Finding the strain along [010] under uniaxial stress that gives SiGeN2O (Cc) a target minimum direct gap

The minimum direct gap of SiGeN2O (Cc) depends on the strain along [010] under uniaxial stress, and the task is to find the setting at which it equals 6.208 eV within 0.005 eV. All calculations use GLLB-SC in GPAW. The geometries were taken from an earlier relaxation with PBEsol. Runs can be carried out only at -2, -1, 0, +1 and +2 %, so the answer has to be found among these settings.

As a starting point, a run at 0 % yields 6.245 eV.

With the value above the target and only one run available, it is not clear in which direction to proceed, so the setting is tried at -1 % as well. This gives 6.255 eV.

The direction of the last step was wrong, and so the next setting is taken on the other side. At +1 %, the calculation gives 6.210 eV.

With this result the target of 6.208 eV is met within the tolerance, and the search ends.